# Search over strain along [001] under uniaxial stress for a specified uniaxial stress of Zn2Al5Cu3 (Cm)

This memo sets out a search for the strain along [001] under uniaxial stress giving Zn2Al5Cu3 (Cm) a uniaxial stress of 2.1 GPa within 0.2 GPa, using LDA calculations in SIESTA 5.4.2. Only the settings -2.4, -1.2, +1.2 and +2.4 % are available for calculation.

We began at −1.2 %, which gives −1.2 GPa.
The result stands too low, and more stretching needs more tensile stress. On that basis +2.4 % is chosen next and gives 2.0 GPa.
This is within tolerance of the target, so the search ends after two runs.